The minimum direct gap of BiSbTe3 (single layer) should come to 1.073 eV, within 0.002 eV. Runs with PBE+D3 in CP2K search for the biaxial strain in its plane that gives it. The only available settings are -3, -1.5, 0, +1.5 and +3 %.

The search starts at 0 %, which gives 1.064 eV. Too low. One run gives no direction, so the second is at +3 %, giving 0.972 eV. The last step went the wrong way, so the next run is on the other side, at -1.5 %: 1.073 eV. With 1.073 eV at -1.5 %, the target is reached after three runs.

The runs described above are listed below in the order they were made.

```
strain (%)  minimum direct gap (eV)
0                             1.064
3                             0.972
-1.5                          1.073
```